The question here is at which strain along [0001] under uniaxial stress the transverse strain of GeSn (wurtzite) reaches −0.27 %, within 0.04 %, and we answer it with PW91 calculations in GPAW. What we have to work with is a fixed set of settings, namely -2.4, -1.2, +1.2 and +2.4 %.

Beginning at +2.4 %, the result is −0.37 %. What we have so far is too low. Physics helps here: a crystal that is stretched in one direction usually shrinks across it. Following that, the next setting is −1.2 %, and it gives 0.20 %.

The target is somewhere between −1.2 % and +2.4 %. We pick +1.2 %, which lies between them, and that gives −0.19 %. Neither neighbouring setting does the job. The result for +1.2 % and the one for +2.4 % bracket the target of −0.27 %, but both are outside the tolerance, so the search stops without a match. The nearer one is +1.2 %, at −0.19 %, and interpolating linearly between them puts the target at about +1.7 %.